## Search for a specified maximum zone-centre phonon frequency without LO shift among crystals that contain nickel

Which of 14 crystals that contain nickel has a maximum zone-centre phonon frequency without LO shift of 172.1 cm⁻¹, to within 8.0 cm⁻¹? To answer this, the maximum zone-centre phonon frequency without LO shift is calculated for individual candidates in turn, using MACE-MPA-0 in MACE 0.3.16.

Earlier calculations provide the mean nearest-neighbour distance for each candidate. These values are given in the following table.

```
candidate            mean nearest-neighbour distance (Å)
FeNi (CsCl type)                                   2.480
V4GaNi4Si3 (P-43m)                                 2.369
Ti2NiRh (P4/mmm)                                   2.631
CoNiIrSi6 (Imm2)                                   2.342
NiO (rock salt)                                    2.125
GaNi5P (P4/mmm)                                    2.328
Al4NiCu2Pt (P4/mmm)                                2.560
MnFeNi5Pd (Amm2)                                   2.504
Ni3RuSi3Ge (R3)                                    2.382
InNi4Sn2Sb (I4/mmm)                                2.633
CoNiMoSi6 (I4mm)                                   2.341
Sr2FeNiO6 (P4/mmm)                                 2.078
CoNi5Ir2Si8 (Pm)                                   2.303
MnFeNi6 (Fm-3m)                                    2.517
```

Earlier results for crystals that contain nickel show that those with a larger mean nearest-neighbour distance mostly have a lower maximum zone-centre phonon frequency without LO shift. This guides the choice of the next candidate.

The first candidate is Ti2NiRh, whose maximum zone-centre phonon frequency without LO shift comes out as 261.0 cm⁻¹.

With the result too high, a candidate with a larger mean nearest-neighbour distance is selected, namely InNi4Sn2Sb at 2.633 Å. It yields 177.1 cm⁻¹.

This is the crystal that was sought, and the search ends.